Target: a band gap of 2.42 eV ± 0.08 eV, sought among 8 crystals of space group R3m. Each candidate is a separate TPSS calculation in VASP. Geometry relaxation was done separately with HSE06, and the resulting structures were used as they stood. The table below gives the known mean atomic mass for every candidate.

| candidate | mean atomic mass (u) |
|---|---|
| ZnHg2PbS4 | 100.2 |
| CuSeCN | 42.1 |
| Sc2SeC | 45.2 |
| Cu4SeC4S3N4 | 33.3 |
| CuCSN | 30.4 |
| Cu4Se3C4SN4 | 39.2 |
| ZnHg2PbSe4 | 123.7 |
| ZnHg2PbTe4 | 148.0 |

Among crystals of space group R3m, a higher mean atomic mass has mostly gone with a smaller band gap in earlier results. The search used this as a guide.

A first calculation for Cu4SeC4S3N4 returns 2.32 eV. The value is below the target, so CuCSN is chosen for its lower mean atomic mass of 30.4 u. Its result is 2.43 eV. As this is close enough to the target of 2.42 eV, no further crystals were examined.